### Picking a crystal by its maximum zone-centre phonon frequency without LO shift from crystals of space group P3m1

Among 12 crystals of space group P3m1, we want one whose maximum zone-centre phonon frequency without LO shift comes to 864.07 cm⁻¹, within 20.00 cm⁻¹. The calculations use MACE-MPA-0 in MACE, one candidate at a time.

From earlier calculations we already know the mean nearest-neighbour distance of each candidate. Here they are:

```
candidate    mean nearest-neighbour distance (Å)
AlGa3P4                                     2.39
Ni6Pt2Si3Ge                                 2.39
HfSi4Ge2C3                                  2.10
Si7PbC8                                     1.93
GePb2C                                      2.44
GaBSbAs                                     2.34
Ga2SbP                                      2.46
Ti3W3C2N4                                   2.12
Nb4Mo2C3N3                                  2.18
BeHg2Te3                                    2.67
Zn7HgS8                                     2.37
CrWMo2N4                                    2.13
```

For crystals of space group P3m1, a larger mean nearest-neighbour distance mostly goes with a lower maximum zone-centre phonon frequency without LO shift, as earlier results show. That helps us decide which candidate to try.

The first candidate is GePb2C, which gives 442.73 cm⁻¹. We are below the target, which points to a smaller mean nearest-neighbour distance. The next candidate is Si7PbC8, with a mean nearest-neighbour distance of 1.93 Å, and it gives 851.83 cm⁻¹. So this is the crystal we were looking for, and the search stops here after two runs.